Search among crystals that contain gallium for a specified maximum zone-centre phonon frequency without LO shift

A maximum zone-centre phonon frequency without LO shift of 181.27 cm⁻¹, to within 10.00 cm⁻¹, is sought among 10 crystals that contain gallium. One candidate at a time is calculated with LDA in CP2K 2026.2.

Each candidate is listed with its mean atomic mass, which is known beforehand.

| candidate | mean atomic mass (u) |
|---|---|
| AlGaSbN (R3m) | 58 |
| GaIn2BiP2 (P3m1) | 95 |
| Al2GaN3 (Immm) | 28 |
| GaIn2SbAs2 (Imm2) | 95 |
| GaIn2P3 (Imm2) | 65 |
| Al2GaSb2P (P3m1) | 66 |
| GaAlAs2 (Pmc2_1) | 62 |
| GaIn2SbAs2 (P3m1) | 95 |
| GaAl3As4 (P-4m2) | 56 |
| Ga4GeTe7 (P-3m1) | 104 |

In earlier results for crystals that contain gallium, the mean atomic mass and the maximum zone-centre phonon frequency without LO shift mostly change in opposite directions: a higher mean atomic mass is accompanied by a lower maximum zone-centre phonon frequency without LO shift. The choice of candidates follows this trend.

The search is begun with GaIn2BiP2, for which 346.13 cm⁻¹ is obtained. The value exceeds the target. Next, Ga4GeTe7 is chosen for its higher mean atomic mass (104 u), and 178.00 cm⁻¹ is obtained. This is the crystal that was sought, and the search ends after two runs.